**Search over biaxial strain in the (0001) plane for a target maximum zone-centre phonon frequency without LO shift in GaSe (P6_3/mmc)**

For GaSe (P6_3/mmc) we set out to find the biaxial strain in the (0001) plane at which its maximum zone-centre phonon frequency without LO shift reaches 319 cm⁻¹, within 1 cm⁻¹, by calculation with PBE+D3(BJ) in GPAW. Our runs are restricted to -2.25, -1.5, -0.75 and 0 %, which means any answer must come from among these points.

Our starting point was 0 %, where the calculation gave 310 cm⁻¹.

Since the first result was too low and had come from a setting at the edge of the range, every remaining candidate lay on a single side of it. The search moved to -1.5 %, and this run gave 316 cm⁻¹.

The last two runs, joined by a straight line, point to about -2.25 %. At -2.25 %, the nearest setting we could use, the calculation gave 319 cm⁻¹.

That is close enough to the target of 319 cm⁻¹, and no further runs were needed.